Using the share of Cd replaced by Zn to reach a target Debye temperature for CdO (rock salt)

The task: find the share of Cd replaced by Zn at which CdO (rock salt) has a Debye temperature of 364 K, give or take 7 K. Calculations with r2SCAN, run in the unnamed code, will answer it. Keep in mind that runs can only be done at the following settings: 0, 25, 50, 75 and 100 %.

The first calculation, at 100 %, gives 512 K. The first run already used a setting at the end of the range, and its value came out too high. That leaves only the settings on one side of it, so the next run uses 75 %. It gives 459 K.

Next, we draw a straight line through the last two points. It meets the target near 30 %, so we run at 25 %, the closest setting, and get 388 K. From the last two runs, a linear estimate puts the target at roughly 8 %. We take 0 %, the nearest available setting, and obtain 363 K. This result is close enough to the target of 364 K, and the search stops here after four runs.